Which biaxial strain in the (0001) plane gives Zr4AlCdC2 (P-6m2) an in-plane stress of 3.892 GPa? The tolerance is 0.400 GPa. Runs with PBE in GPAW settle this. Only the settings -1.5, -0.75, +0.75 and +1.5 % are available for runs.

Starting at +0.75 % gives a value of 2.049 GPa.

It is known that more stretching needs more tensile stress. The value reached so far is too low. The next run therefore uses +1.5 %. Its result is 3.993 GPa.

This lies within the tolerance, and the search ends.

Interpolation between the runs puts exactly 3.892 GPa at about +1.461 %.